## Tuning the density of Nb3Co3Ru5Mo (Pmm2) by strain along [001] under uniaxial stress

At what strain along [001] under uniaxial stress does the density of Nb3Co3Ru5Mo (Pmm2) equal 10.87 g/cm³ to within 0.01 g/cm³? This is determined by LDA calculations in SIESTA 5.4.2. The set of permitted settings is restricted to -1, 0, +1 and +2 %.

The search begins at -1 %, where the value obtained is 10.92 g/cm³.

Present result: too high. Relevant relation: stretching a crystal usually lowers its density. Next setting: 0 %. Result at 0 %: 10.90 g/cm³.

Since the value approached the target without reaching it, the setting is moved further, to +1 %, giving 10.87 g/cm³.

The deviation from 10.87 g/cm³ is within the tolerance. The search is complete after three runs.

The runs are summarized in the following table, in chronological order.

\begin{tabular}{lr}
\hline
strain (\%) & density (g/cm³) \\
\hline
-1 & 10.92 \\
0 & 10.90 \\
1 & 10.87 \\
\hline
\end{tabular}